# Worked example: which share of As replaced by P yields the wanted lattice parameter c for In2SbAs (P3m1)

The task is to find the share of As replaced by P that brings the lattice parameter c of In2SbAs (P3m1) to 7.254 Å, within 0.005 Å. Each run is a calculation with PBEsol in VASP. Only the settings 0, 25, 50, 75 and 100 % are available for the calculations.

At 100 %, the calculation gives 7.219 Å. A first result below the target at the outermost setting leaves only one direction open. The search therefore turns to 75 % and finds 7.244 Å.

The direction is correct. The step was too small, so we try 50 %. This gives 7.269 Å. We cannot hit 7.254 Å with any available setting. The two neighbours 50 % and 75 % bracket it, but both fall outside the tolerance. The closer one is 75 %, which gives 7.244 Å. By linear interpolation, the target corresponds to about 65 %.

The table below lists all runs described above. They appear in the order in which they were made.

| share replaced (%) | c (Å) |
|---|---|
| 100 | 7.219 |
| 75 | 7.244 |
| 50 | 7.269 |